**Dependence of the density of Cd2PI (R3m) on biaxial strain in the (0001) plane**

Calculations with PET-OMat-S+D3(BJ) in UPET are used to locate the biaxial strain in the (0001) plane at which the density of Cd2PI (R3m) equals 5.14 g/cm³ to within 0.01 g/cm³. Runs are available only at -1.5, -0.75, 0, +0.75 and +1.5 %.

The search starts at 0 %, where the value is 5.09 g/cm³. Because stretching a crystal usually lowers its density, a value that is too low calls for a move toward -0.75 %. That run gives 5.14 g/cm³. Result: -0.75 %, with 5.14 g/cm³, meets the target of 5.14 g/cm³.